## Search over thickness of a film with (010) faces for a target band gap in CaAl2O4 (P2_1/m)

To find the thickness of a film with (010) faces at which the band gap of CaAl2O4 (P2_1/m) comes to 3.99 eV within 0.01 eV, we ran PBEsol calculations in Quantum ESPRESSO. The possible settings were 3.8, 5.7, 7.5 and 9.4 Å, and runs were restricted to these.

At 5.7 Å, the first calculation gave 3.82 eV. Because the value was too low and one run gave no direction, we made a second run at 3.8 Å. It came out at 3.78 eV. Wrong direction. We switched to the other side with a run at 7.5 Å, which gave 3.99 eV. This was close enough to 3.99 eV, which ended the search after three runs.